The goal is a mean nearest-neighbour distance of 2.441 Å for Zn2TeS (P3m1), with a tolerance of 0.001 Å, and the setting we vary is the biaxial strain in the (0001) plane. Each run is a Stillinger-Weber calculation in LAMMPS 22 Jul 2025. We can only run the calculation at a fixed set of settings, namely 0, +1, +2 and +3 %.

At +1 %, the first calculation comes out at 2.446 Å.

The value so far is too high. We know that stretching a crystal usually moves its atoms apart, so the next setting should lie on the side that corrects this. That points to 0 %, which gives 2.440 Å.

This result is within the tolerance, which ends the search.

Interpolating between the runs, we'd hit exactly 2.441 Å at about +0.17 %.